Finding a target Debye temperature among crystals that contain niobium

Among 16 crystals that contain niobium, which one has a Debye temperature of 625.54 K (within 20.00 K)? We compute candidates singly with r2SCAN in the unnamed code.

Earlier calculations give the volume per atom of each candidate, as the following table lists.

\begin{tabular}{lrr}
\hline
candidate & structure & volume per atom (Å³) \\
\hline
Ta2NbN3 & R32 & 10.80 \\
HfNbB2 & R-3m & 13.06 \\
Ti2NbCN2 & P3m1 & 10.11 \\
TaNbMo & P3m1 & 17.13 \\
NbVC & P3m1 & 12.50 \\
Nb3Al2W3 & R32 & 16.32 \\
NbIr & P4/mmm & 15.85 \\
Ti3NbN4 & Cmmm & 9.81 \\
Zr2TaNbN4 & P-6m2 & 11.26 \\
TaNb2 & cubic Laves & 18.50 \\
NbZn2 & cubic Laves & 14.72 \\
Ta2NbGe3 & P-3m1 & 17.92 \\
NbC & rock salt & 11.25 \\
NbSi2 & I4/mmm & 14.65 \\
NbAl5Ir2 & I4/mmm & 14.89 \\
YNbO4 & P2\_1 & 11.99 \\
\hline
\end{tabular}

We let earlier results guide the choice: for crystals that contain niobium, the Debye temperature is mostly lower where the volume per atom is larger.

Ti2NbCN2 comes first. Its Debye temperature is 849.01 K.

That is too high, so we take a crystal with a larger volume per atom: HfNbB2, with 13.06 Å³. It gives 512.43 K.

A straight line through the last two results places the target at a volume per atom of about 12.07 Å³. Among the remaining candidates, YNbO4 comes nearest, with 11.99 Å³, and gives 536.68 K.

Since the value is too low, we choose Ta2NbN3, with a smaller volume per atom of 10.80 Å³, and obtain 660.02 K.

A linear estimate from the last two results suggests a volume per atom of roughly 11.13 Å³. The closest remaining candidate is NbC (11.25 Å³), which yields 768.96 K.

Contrary to the rule, NbC lands further from the target, so other factors besides the volume per atom matter. We continue. We need a larger volume per atom and take Zr2TaNbN4, with 11.26 Å³. It returns 628.52 K.

The result satisfies the target 625.54 K, so the search ends here. It takes six runs.